Setting the volume per atom of CoNi4Si10 (Immm) by varying the strain along [001] under uniaxial stress

Which strain along [001] under uniaxial stress gives CoNi4Si10 (Immm) a volume per atom of 13.409 Å³, within 0.007 Å³? We address this with MACE-MPA-0 calculations in MACE. Calculations are available only at 0, +1, +2 and +3 %.

We start at 0 %. This gives 13.322 Å³. The result to date is too low. The next step follows from the fact that stretching a crystal usually gives it more volume. Setting +2 % gives 13.412 Å³. This agrees with the target within the tolerance, and the search ends. Interpolating the runs, we estimate that +1.93 % would give exactly 13.409 Å³.